## Which of the crystals that contain sulfur comes closest to the wanted band gap

Which of 17 crystals that contain sulfur has a band gap of 0.97 eV, within 0.10 eV? The band gap is calculated with HSE06@PBE in GPAW, one candidate at a time. All structures had been relaxed with PBE before these calculations.

The mean atomic mass of each candidate is already known and is listed below.

| candidate | mean atomic mass (u) |
|---|---|
| Ba3ZnP2S (P4/mmm) | 81.6 |
| CaBeS4 (P2_1/c) | 29.6 |
| Mg3Hg3Se5S (Cm) | 91.8 |
| ZnCd2S3 (I-4m2) | 64.4 |
| Cd10Te8SeS (Cm) | 112.8 |
| Lu4S3O3 (Cm) | 84.4 |
| InHgAsS3 (Cc) | 81.1 |
| KLiSO4 (P6_3) | 20.3 |
| Zn3Cd3TeSe3S2 (P31m) | 80.2 |
| Sn2SeS3 (Ima2) | 68.8 |
| Cd5Se4S (I-4m2) | 91.0 |
| Cd3Se2S (Cc) | 87.9 |
| In4SeS3 (Pm) | 79.3 |
| MgS (zinc blende) | 28.2 |
| Li4SnS3O (Cmc2_1) | 28.7 |
| ZnCd3SeS3 (Pmm2) | 72.2 |
| NbAlCd2S6 (R3) | 53.7 |

The choice is guided by earlier results for crystals that contain sulfur. In these, a higher mean atomic mass mostly accompanies a smaller band gap.

The first candidate is MgS. Its band gap comes out as 4.36 eV. A value above the target calls for a higher mean atomic mass. The choice is Cd3Se2S, whose mean atomic mass is 87.9 u, and its result is 1.43 eV. The last two results, taken on a straight line, point to a mean atomic mass near 97.3 u. The next candidate is therefore Mg3Hg3Se5S, at 91.8 u, which gives 1.12 eV. To bring the value down, a candidate with a higher mean atomic mass is taken: Cd10Te8SeS, at 112.8 u. The result is 0.92 eV. This crystal fulfils the condition. The search ends after four runs.